We want to find the strain along [010] under uniaxial stress at which Al2In2P3N (Pmm2) has a density of 4.09 g/cm³, allowing 0.01 g/cm³ either way. Each run is a calculation with r2SCAN in the unnamed plane-wave code. Runs are available at -3, -1.5, 0, +1.5 and +3 % and at no other settings.

Starting at 0 %, the calculation returns 4.06 g/cm³. A value that is too low can be corrected with some basic physics: stretching a crystal usually lowers its density. So we move to −3 %. This gives 4.12 g/cm³. From a linear estimate through the last two runs we get about −1.5 %, so we run at the nearest available setting, −1.5 %. It gives 4.09 g/cm³. This result is close enough to the target, so the search stops after three runs.